Using VASP 6.6.1 with PBEsol, we search for the pressure that gives ScAlIn2O6 (R3) a band gap of 3.02 eV, accepting any result within 0.02 eV of this value. Within the present set of calculations, the setting can take only the values 0, 5, 10 and 15 GPa, and values in between are not accessible.

The search opens with a run at 0 GPa, which gives 2.85 eV. With the first run placed at the outermost setting and its result below the target, every remaining candidate lies on one side. The next step is 10 GPa, and it gives 3.16 eV. The linear estimate from the last two runs places the target at roughly 5.5 GPa, so the next run is made at 5 GPa, the nearest setting available. It gives 3.02 eV. The result therefore agrees with the target of 3.02 eV within the tolerance, and no further runs are needed.

The following table gives every run of the procedure in the sequence in which it was performed.

| pressure (GPa) | band gap (eV) |
|---|---|
| 0 | 2.85 |
| 10 | 3.16 |
| 5 | 3.02 |